### Selection from point defects in crystals that contain aluminium by defect formation energy

Which of 15 point defects in crystals that contain aluminium has a defect formation energy of −2.7 eV, within 0.4 eV? The defect formation energy is calculated with MACE-MPA-0 in MACE, one candidate at a time. For each candidate, the maximum shift of a host atom from previous calculations is given in the table below.

| candidate | crystal structure | defect | max. shift of a host atom (Å) |
|---|---|---|---|
| ScAlCu2O4 | P2/m | Sc-on-Cu antisite (6-fold site), cell of 32 atoms | 0.1 |
| Al3SbAsP | P3m1 | Al-on-Sb antisite, cell of 24 atoms | 0.1 |
| Al5Mo | R-3c | Mo-on-Al antisite (next to 10 Al and 2 Mo), cell of 48 atoms | 0.1 |
| Al4SbAs2P | Pm | As vacancy (site 1 of 2), cell of 31 atoms | 0.5 |
| Ti2AlCu | Pmmm | Cu-on-Al antisite, cell of 32 atoms | 0.0 |
| AlGa5As2N4 | P3m1 | As-on-N antisite (site 3 of 4), cell of 36 atoms | 0.4 |
| InAlSb2 | P-4m2 | Al-on-Sb antisite, cell of 32 atoms | 0.2 |
| Al2GaAs2P | P3m1 | P-on-As antisite (next to 4 Al), cell of 24 atoms | 0.1 |
| TiTaAl3Co3 | P-4m2 | Ti-on-Ta antisite, cell of 32 atoms | 0.0 |
| MgZnAl4O8 | F-43m | O vacancy (next to 3 Al and 1 Zn), cell of 27 atoms | 0.6 |
| Sc2AlGaN4 | I-4 | Al vacancy, cell of 31 atoms | 0.3 |
| Y2ScAlO6 | P-6m2 | O vacancy (next to 3 Sc), cell of 29 atoms | 0.1 |
| Al4Co2NiIr | Pmm2 | Co-on-Ni antisite, cell of 32 atoms | 0.0 |
| AlGaIn2O6 | P-6m2 | Al-on-In antisite, cell of 30 atoms | 0.2 |
| Zr10Al6O | P-31m | Al vacancy, cell of 33 atoms | 0.4 |

Among point defects in crystals that contain aluminium, those with a larger maximum shift of a host atom have mostly had a higher defect formation energy in earlier results, and the search uses this as a guide. The calculation for the As-on-N antisite in AlGa5As2N4, chosen first, gives a defect formation energy of 1.8 eV. Too high. Moving to a smaller maximum shift of a host atom, the next candidate is the Sc-on-Cu antisite in ScAlCu2O4 (0.1 Å), with a result of −2.7 eV. The search ends here, since this crystal meets the target within the tolerance.